At which strain along [001] under uniaxial stress does the density of NbCrS4 (Cmmm) reach 4.105 g/cm³, within 0.004 g/cm³? This is answered by calculations with PBEsol in GPAW. Only the settings -2, -1, 0, +1 and +2 % can be computed.

At 0 %, the starting point, the result is 4.129 g/cm³. Result so far: too high. Physical basis for the next step: stretching a crystal usually lowers its density. Next setting: +1 %, giving 4.108 g/cm³. This agrees with the target of 4.105 g/cm³ to within the tolerance, which ends the search after two runs.